Step by step: setting the minimum direct gap of ZrHf2SnO8 (Cmmm) with the pressure

At which pressure does the minimum direct gap of ZrHf2SnO8 (Cmmm) reach 2.64 eV? We allow a tolerance of 0.01 eV and find the answer with PBE calculations in SIESTA. The settings available to us are limited to 0, 1.5, 3 and 6 GPa, so the search has to stay within these values.

The first run, at 0 GPa, gives 2.56 eV. With 3 GPa, the next run gives 2.64 eV. We chose this setting because the first run, made at one end of the range, gave a value that was too low, which leaves only the settings on one side. This is close enough to the target of 2.64 eV, so the search ends after two runs.